This search concerned the biaxial strain in the (0001) plane needed for LuF3 (P-3m1) to reach a volume per atom of 13.678 Å³, within 0.060 Å³. The volume per atom was calculated with PBE, using VASP 6.6.1. Only the settings -1.2, 0, +1.2 and +2.4 % were available for the runs.

A first run was made at 0 % and gave 13.806 Å³. The result up to this point had been too high. As stretching a crystal usually gives it more volume, -1.2 % lay on the side that should correct this, and it gave 13.504 Å³. The target of 13.678 Å³ lay between the results for -1.2 % and 0 %, which were neighbouring settings, but neither result was within the tolerance. The closer of the two was 0 %, with 13.806 Å³. A straight line between the two results reached the target at about -0.5 %.